Reaching a target density for CuPd (CsCl type) by varying the pressure

At which pressure does the density of CuPd (CsCl type) reach 11.00 g/cm³, within 0.04 g/cm³? We answer this with SCAN calculations in GPAW. We can run calculations at 0, 4, 8, 12 and 16 GPa, and at no other settings.

At 0 GPa, the starting point, the result is 10.70 g/cm³. It is well established that pressure raises the density. With the current value too low, the sensible next choice is 4 GPa, and it yields 10.93 g/cm³. That moved toward the target without reaching it, so the next run goes further, to 8 GPa, and gives 11.14 g/cm³. Settings 4 GPa and 8 GPa are neighbours, and the target of 11.00 g/cm³ lies between their results. Both are outside the tolerance, so the search ends here without success. Of the two, 4 GPa is closer, at 10.93 g/cm³. Joining the two results with a straight line suggests the target would be reached at about 5.3 GPa.